## Finding the biaxial strain in the (110) plane that gives Cu2ZnSnSe4 (I-42m) a chosen mean nearest-neighbour distance

Suppose we need the mean nearest-neighbour distance of Cu2ZnSnSe4 (I-42m) to be 2.422 Å, within 0.001 Å. We find the biaxial strain in the (110) plane that achieves this by calculating with PBEsol in GPAW 26.7.0 at one setting after another. The available settings are -2.4, -1.6, -0.8 and 0 %. Any answer therefore has to be one of these values.

At -1.6 %, the starting point, the calculation yields 2.406 Å. The result so far is too low. Since stretching a crystal usually moves its atoms apart, the next setting should lie on the side that corrects this, so we ran 0 %, which gave 2.422 Å. That is close enough to the target of 2.422 Å, and no further runs were needed. In total the search took two runs.